## Choosing among crystals of space group Pmn2_1 by their formation energies

The task is to find, among 13 crystals of space group Pmn2_1, one whose formation energy is −0.8833 eV/atom to within 0.1000 eV/atom. Each candidate is calculated separately with r2SCAN in the unnamed code.

From earlier calculations we know the mean nearest-neighbour distance of each candidate. These values are collected below.

```
candidate       mean nearest-neighbour distance (Å)
CaBi2O6                                      2.1166
LaTaO4                                       1.9639
YTaO4                                        1.9405
ZnHgSe2                                      2.5013
GaAlSb2                                      2.6592
ScTaO4                                       1.9089
PdPtSi2                                      2.4219
ScGaO3                                       1.9574
Ga3In3Sb2As2P2                               2.5111
NiPtSi2                                      2.3467
HfNbB2                                       2.1475
Ag3AsS4                                      2.3199
ZnBeSe2                                      2.2811
```

For crystals of space group Pmn2_1, earlier results show that mean nearest-neighbour distance and formation energy mostly rise together: a larger mean nearest-neighbour distance usually means a higher formation energy. The choice follows from this.

The first candidate is NiPtSi2, with a formation energy of −0.5694 eV/atom. To bring the value down, we pick a crystal whose mean nearest-neighbour distance is smaller: ZnBeSe2, at 2.2811 Å. The result is −0.8730 eV/atom. This is the crystal we were looking for, so the search ends here.